### Finding the biaxial strain in the (111) plane that gives KF (rock salt) the wanted minimum direct gap

We want to find the biaxial strain in the (111) plane at which KF (rock salt) has a minimum direct gap of 8.66 eV, within 0.01 eV. The runs are done with PBE0 in Quantum ESPRESSO. Keep in mind that the geometries come from a PBE relaxation carried out beforehand. Keep in mind that calculations are available only at 0, +1.2, +2.4 and +3.6 %, so the answer has to be one of these settings.

The calculation at +3.6 % comes out at 8.49 eV. A value that is too low at an extreme setting leaves only one direction open. Accordingly, +1.2 % was examined next, and it gave 8.66 eV. That is within the tolerance, which ends the search after two runs.